The task is to find the strain along [0001] under uniaxial stress that brings the volume per atom of MgZnO2 (R-3m) to 10.082 Å³, within 0.010 Å³, with optB88-vdW calculations in SIESTA. No settings other than 0, +1.5, +3 and +4.5 % were accessible to the calculations.

The first run, at 0 %, gives 9.830 Å³. Since stretching a crystal usually gives it more volume and the present value is too low, +3 % is the natural next setting. It yields 9.999 Å³. By a linear estimate from the last two runs, the target lies at about +4.5 %. The nearest setting, +4.5 %, yields 10.083 Å³. The result meets the target of 10.082 Å³ within the tolerance, so the search stops here.

Each run described above appears in the table below, in the order carried out.

| strain (%) | volume per atom (Å³) |
|---|---|
| 0 | 9.830 |
| 3 | 9.999 |
| 4.5 | 10.083 |